Selecting from crystals of space group Cmmm by target Young's modulus

Calculations with PET-OMAD-S in UPET 0.3.1 are run on one candidate at a time to find which of 9 crystals of space group Cmmm has a Young's modulus of 176.5 GPa, within 6.0 GPa. The table sets out the mean nearest-neighbour distance of every candidate, as known from earlier calculations.

<table>
<tr><th>candidate</th><th>mean nearest-neighbour distance (Å)</th></tr>
<tr><td>Ti6TaNbSi8</td><td>2.582</td></tr>
<tr><td>Ti4Al3Si</td><td>2.751</td></tr>
<tr><td>Cr2MoO9</td><td>1.803</td></tr>
<tr><td>Y2ScAlN4</td><td>2.222</td></tr>
<tr><td>HfTiN</td><td>2.119</td></tr>
<tr><td>W2MoO9</td><td>1.901</td></tr>
<tr><td>CaCuPt4</td><td>2.657</td></tr>
<tr><td>SrCaRu4P4</td><td>2.485</td></tr>
<tr><td>Sc4AlInN6</td><td>2.161</td></tr>
</table>

Earlier results for crystals of space group Cmmm show that those with a larger mean nearest-neighbour distance mostly have a lower Young's modulus, which guides the choice. The search starts with HfTiN, which gives 306.5 GPa. The last result is too high, so a crystal with a larger mean nearest-neighbour distance comes next: Ti4Al3Si, at 2.751 Å. It gives 164.4 GPa. Drawing a straight line through the last two points gives a mean nearest-neighbour distance of roughly 2.697 Å. Nearest among the rest is CaCuPt4 (2.657 Å), yielding 179.4 GPa. This crystal is the one sought, and the search ends.